The goal was to find, among 11 crystals that contain hafnium, a crystal with a band gap of 6.2 eV, give or take 0.2 eV. Candidates were calculated one by one with HSE06@PBE in GPAW. All crystal structures had been relaxed beforehand using PBEsol. Each candidate's mean atomic mass was already available and is listed below.

| candidate | structure | mean atomic mass (u) |
|---|---|---|
| BaHfAl2O6 | I-42m | 46.6 |
| ZrHf4SnO12 | I222 | 62.0 |
| ZrHfW2N4O4 | Cm | 63.1 |
| MgHfO3 | I4/mcm | 50.2 |
| Hf2SiGeO8 | C2 | 48.8 |
| HfWO5 | Pmm2 | 63.2 |
| Hf2GeN4 | R3m | 69.4 |
| Hf3Si2GeSn2O16 | Pmm2 | 48.2 |
| MgHf2CdO6 | Pmn2_1 | 59.0 |
| HfGeO4 | I4_1md | 52.5 |
| ZrHfO4 | Pca2_1 | 55.6 |

Earlier results for crystals that contain hafnium showed that those with a higher mean atomic mass mostly had a smaller band gap, and this guided the choice. The first candidate was Hf2GeN4, with a band gap of 1.5 eV. The value was too low, pointing to a lower mean atomic mass. The next candidate, Hf2SiGeO8 with 48.8 u, gave 6.3 eV. With that result, the search had found its crystal after two runs.